## Looking for the right formation energy among crystals of space group P-6m2

The search is for one of 10 crystals of space group P-6m2 with a formation energy of -0.365 eV/atom, give or take 0.050 eV/atom. Each candidate is calculated in turn with OFR2 in VASP 6.6.1.

From previous calculations, the candidates have these values of mean nearest-neighbour distance:

```json
[
  {"candidate": "Al2AsP", "mean nearest-neighbour distance (Å)": 2.557},
  {"candidate": "Ti5C2N3", "mean nearest-neighbour distance (Å)": 2.155},
  {"candidate": "NiRu5", "mean nearest-neighbour distance (Å)": 2.583},
  {"candidate": "Nb5C2N3", "mean nearest-neighbour distance (Å)": 2.228},
  {"candidate": "PtRu5", "mean nearest-neighbour distance (Å)": 2.619},
  {"candidate": "AlGaAg2O4", "mean nearest-neighbour distance (Å)": 1.991},
  {"candidate": "AlRu5", "mean nearest-neighbour distance (Å)": 2.617},
  {"candidate": "Al2SbAs", "mean nearest-neighbour distance (Å)": 2.692},
  {"candidate": "Zr5C2N3", "mean nearest-neighbour distance (Å)": 2.324},
  {"candidate": "CuRu5", "mean nearest-neighbour distance (Å)": 2.605}
]
```

Past results for crystals of space group P-6m2 point the way, since a larger mean nearest-neighbour distance in these crystals has mostly come with a higher formation energy.

First up is CuRu5, and its formation energy is 0.089 eV/atom. The value lies above the target. A crystal with a smaller mean nearest-neighbour distance should help, so Zr5C2N3 (2.324 Å) is next, giving -1.093 eV/atom. A linear estimate from the last two results points to a mean nearest-neighbour distance near 2.497 Å. Of those still untested, Al2AsP is closest at 2.557 Å, and it comes out at -0.339 eV/atom. With this result, the search is over: this is the crystal we wanted, found after three runs.